Adjusting the biaxial strain in the (100) plane to give Sr2HfRuO6 (C2/m) a chosen in-plane stress

The question here is at which biaxial strain in the (100) plane the in-plane stress of Sr2HfRuO6 (C2/m) reaches 3.56 GPa, within 0.80 GPa. Calculations with r2SCAN in VASP answer it. One thing to be aware of is that the setting cannot be varied freely. Runs are possible at -2, -1, +1 and +2 % and at no other values.

Starting at +2 %, the value is 6.67 GPa. The current result is too high, and more stretching needs more tensile stress. Putting those two together, the next setting to try was −1 %. It gave −4.14 GPa. From the last two runs, a linear estimate gives about +1.1 %. Taking the nearest available setting, +1 %, the result is 3.40 GPa. That is within the tolerance, so the search stops here.